# Crystals that contain aluminium screened by formation energy

This search goes through 10 crystals that contain aluminium to find a formation energy of -0.496 eV/atom, within 0.050 eV/atom. One candidate is calculated at a time, using MACE-MPA-0 in MACE.

The volume per atom of each candidate is known from earlier calculations:

```
candidate    structure  volume per atom (Å³)
AlInFe2Co4        R-3m                12.511
YScAl2N4            Pm                13.122
AlGa3Bi3P         Pmm2                29.375
GaAl3N4           Amm2                11.368
LuAl2BiO6       P4/mmm                10.444
TiTaAl9Mo         Fmm2                15.165
Al4NiPtRu2      P4/mmm                13.434
YSc2Al2GaN6         C2                10.855
Lu2Al2SiGe        Imm2                19.840
ZrAl3           I4/mmm                17.188
```

Previous results for crystals that contain aluminium suggest a link: a larger volume per atom mostly comes with a higher formation energy. The choice of candidates follows this.

The search starts with GaAl3N4, which gives -1.187 eV/atom.

Since the value is too low, ZrAl3 is chosen next for its larger volume per atom, 17.188 Å³. It gives -0.476 eV/atom.

This crystal is the one that was looked for, and the search ends after two runs.